# The band gap of Sc3GaO6 (R3) as a function of strain along [1-100] under uniaxial stress

At which strain along [1-100] under uniaxial stress does the band gap of Sc3GaO6 (R3) reach 4.124 eV, within 0.009 eV? Calculations with LDA in VASP are used to answer this. Calculations are available at 0, +1.2, +2.4 and +3.6 % and at no other settings.

The search opens with a run at +2.4 %, which gives 4.183 eV. Too high as it stands, the result leaves open which direction to take, so a second calculation follows at +3.6 %. It yields 4.121 eV. With this result inside the tolerance, the search stops here, having taken two runs. By interpolation between the runs, a value of exactly 4.124 eV lies at about +3.54 %.